### Screening crystals that contain gallium by volume per atom

Task: among 10 crystals that contain gallium, find one with a volume per atom of 21.27 Å³, within 0.50 Å³. Each candidate is calculated separately with PBE in the unnamed code. Each candidate's mean atomic mass is given below. It does not need to be calculated:

```
candidate           mean atomic mass (u)
CaGa2 (P6_3/mmc)                      60
GaInP2 (C2/m)                         62
Ga3InAs2P2 (Fmm2)                     67
Sr2Ca2LiGaAs4 (Cm)                    63
GaAs (Pa-3)                           72
ScAl2GaIn2N6 (Cm)                     40
Al4GaBN6 (Cm)                         23
Ga2In2As3N (Pm)                       76
AlGaInN3 (Cm)                         42
Al2Ga8Sb6AsP3 (P1)                    76
```

Earlier results for crystals that contain gallium show that those with a higher mean atomic mass mostly have a larger volume per atom, and this guides the choice.

The first candidate is ScAl2GaIn2N6, with a volume per atom of 13.16 Å³. With the value below the target, Sr2Ca2LiGaAs4 is chosen for its higher mean atomic mass of 63 u. It yields 26.41 Å³. Next, a linear estimate from the last two results gives a mean atomic mass of about 54 u, so CaGa2 (60 u) is calculated. It gives 21.58 Å³. Here the search ends, since this is the crystal we wanted.